**Search for a target longitudinal speed of sound among crystals that contain nitrogen**

Aim: find which of 12 crystals that contain nitrogen reaches a longitudinal speed of sound of 7.6 km/s, give or take 0.2 km/s. Method PET-MAD-S 1.6, program UPET 0.3.1, one crystal at a time. From earlier calculations I already have the volume per atom of each candidate:

\begin{tabular}{lrr}
\hline
candidate & structure & volume per atom (Å³) \\
\hline
Sc7InN8 & Cmmm & 11.4 \\
ZrTi2MoN4 & R3m & 10.3 \\
AlGa4N5 & R3m & 11.2 \\
NbVCN & P-6m2 & 11.7 \\
Sc4AlGa2BN8 & P1 & 10.8 \\
B8PN7 & Cm & 6.5 \\
AlGa4As3N2 & R3m & 17.6 \\
Ga2InAsN2 & Cm & 15.9 \\
AlIn2Sb2N & C2/m & 24.7 \\
ScAl2GaN4 & R3m & 9.3 \\
Zr2HfN3 & C2/m & 12.0 \\
Ti2VCN2 & P3m1 & 9.4 \\
\hline
\end{tabular}

My choice follows earlier results for crystals that contain nitrogen, in which a larger volume per atom mostly came with a lower longitudinal speed of sound.

I start with Sc4AlGa2BN8: 7.3 km/s.

Too low, so next a crystal with a smaller volume per atom: ZrTi2MoN4, at 10.3 Å³. It gives 7.7 km/s.

That is the one. I stop here.